Finding the shear strain between [001] and [010] that gives Si5GeN8 (Cc) a target minimum direct gap

The aim is to find the shear strain between [001] and [010] that brings the minimum direct gap of Si5GeN8 (Cc) to 5.60 eV, within 0.01 eV. Each run is an HSE06@PBE calculation in GPAW 26.7.0. The structures used here come from an earlier relaxation with PBEsol. For reference, the available settings are 0, +2.25, +4.5 and +6.75 %, and no others.

A first run is made at 0 %. The result is 5.72 eV.

A value above the target at the outermost setting leaves settings on one side only. The next, +4.5 %, yields 5.67 eV.

The last step went the right way but not far enough, so the next run is at +6.75 %, further on. It gives 5.60 eV.

This falls within the tolerance, so the search is complete.